Among 11 crystals of four elements, we seek one whose density equals 6.592 g/cm³ within 0.200 g/cm³, evaluating the candidates one after another with PBE in the unnamed code.

The following table collects the mean atomic mass, which is known in advance for all candidates.

| candidate | structure | mean atomic mass (u) |
|---|---|---|
| KHf2TiO6 | Fm-3m | 54 |
| Al5GaSb2As4 | Cm | 62 |
| Ti2NiPdSi2 | P2_1/m | 53 |
| W2MoSi4Ge2 | Imm2 | 80 |
| Zn3Cd4HgSe8 | Cm | 92 |
| AgAuPdBi | R-3m | 155 |
| NaLiAg2O2 | C2/c | 46 |
| Na2TaNbO6 | P4/m | 42 |
| NaLi2Bi3S6 | C2/m | 71 |
| MgScBiSb | P4/nmm | 100 |
| TaNb3AsP3 | Cm | 78 |

For crystals of four elements, earlier results indicate that the density is mostly higher where the mean atomic mass is higher, and the search made use of this. The search starts with Na2TaNbO6, for which the density is 5.644 g/cm³. This is too low, so a crystal with a higher mean atomic mass comes next: KHf2TiO6, whose mean atomic mass is 54 u. It gives 6.462 g/cm³. Its value matches the target of 6.592 g/cm³ within the tolerance, so this crystal is the one the search was looking for.